### Finding the pressure that gives Mg2Pb (antifluorite) the wanted volume per atom

This entry tracks the search for the pressure that brings the volume per atom of Mg2Pb (antifluorite) to 25.255 Å³, within 0.200 Å³, using PBE calculations in ABINIT. Keep in mind that results exist only at 0, 2, 4 and 8 GPa.

The search begins at 0 GPa, with a result of 27.678 Å³.

The value so far is too high. Since pressure lowers the volume per atom, the next setting to try is 2 GPa, which gives 26.255 Å³.

From the last two runs, a linear estimate gives roughly 3.4 GPa. The next run is at 4 GPa, the nearest available, and gives 25.182 Å³.

That is within the tolerance, so the search stops here.